This section follows a search among 12 crystals of four elements for a band gap of 1.291 eV, within 0.100 eV, in which the candidates are calculated one at a time with PBE in Quantum ESPRESSO.

For each of the candidates, the formation energy has been determined in previous calculations. The values are as follows.

| candidate | formation energy (eV/atom) |
|---|---|
| La2BeSnO6 (R-3) | −2.59 |
| LaAlBi2O6 (R3) | −2.07 |
| Co2NiIrSi8 (R3m) | −0.43 |
| TiNiWMo (F-43m) | −0.05 |
| Sr2TiSnO6 (P4/mcc) | −2.66 |
| ZrHf2SiO8 (Pmm2) | −2.95 |
| Al2AgPtRu2 (P4mm) | −0.26 |
| CrInH2O4 (Pm) | −1.47 |
| La2SiGeO7 (Cm) | −2.84 |
| Zn5TeSeS3 (Imm2) | −0.68 |
| Hg8Te3SeS4 (P3m1) | −0.11 |
| AlGaCu2S4 (P-3m1) | −0.54 |

Earlier results for crystals of four elements show that those with a higher formation energy mostly have a smaller band gap. This guides the choice among the candidates.

For the first candidate, Al2AgPtRu2, the band gap is found to be 0.000 eV.

The value is below the target, and the next candidate is therefore CrInH2O4, whose formation energy of −1.47 eV/atom is lower. Its result is 1.311 eV.

With this value inside the tolerance, the crystal in question has been found.